We look for the biaxial strain in the (110) plane at which ThAl2Au2 (P4/nmm) has a mean nearest-neighbour distance of 2.688 Å, within 0.002 Å, using r2SCAN calculations in the unnamed code. Calculations are available only at the following settings: -1.5, -0.75, 0, +0.75 and +1.5 %.

The search begins at 0 %, with a result of 2.699 Å.

So far the result is too high. It is known that stretching a crystal usually moves its atoms apart. The search therefore continues with -0.75 % and obtains 2.688 Å. Here the result meets the tolerance, and the search ends.